The aim is to find, by calculation with WC in SIESTA, the pressure for which the lattice parameter c of Ti2Al3Co (P4mm) equals 10.2400 Å within 0.0100 Å. Calculations are available at 0, 2.5, 5 and 7.5 GPa and at no other settings.

Starting at 0 GPa gives a value of 10.4431 Å. The value so far is too high. Since pressure usually shortens the lattice parameters, the next setting is 5 GPa, which gives 10.2340 Å. With this result inside the tolerance, the search stops here, having taken two runs. Between the calculated points, interpolation gives about 4.86 GPa as the setting for exactly 10.2400 Å.